Screening crystals of space group P4/nmm for a target elastic constant C11

The question is which of 10 crystals of space group P4/nmm has an elastic constant C11 of 544.23 GPa, within 20.00 GPa. I calculate the elastic constant C11 with PBEsol in VASP, one candidate at a time.

The candidates and their mean nearest-neighbour distances, taken from earlier calculations, are listed below.

\begin{tabular}{lr}
\hline
candidate & mean nearest-neighbour distance (Å) \\
\hline
HfAu & 2.8222 \\
CaZnAsF & 2.4421 \\
NiRuGe & 2.3967 \\
RbAgS & 2.8732 \\
NaSnSb & 3.0602 \\
CaHfN2 & 2.1034 \\
TaRuN & 2.1156 \\
HfTaC2 & 2.2192 \\
ZrTiSi & 2.6891 \\
Co2Sb & 2.4778 \\
\hline
\end{tabular}

Earlier results for crystals of space group P4/nmm show that those with a larger mean nearest-neighbour distance mostly have a lower elastic constant C11. This relation guides the choice among the candidates. First run: NaSnSb, giving 39.41 GPa. That is too low, so the next candidate should have a smaller mean nearest-neighbour distance. I chose TaRuN, whose mean nearest-neighbour distance is 2.1156 Å. It gives 554.86 GPa. That is within tolerance of the target, so this is the crystal the search was for.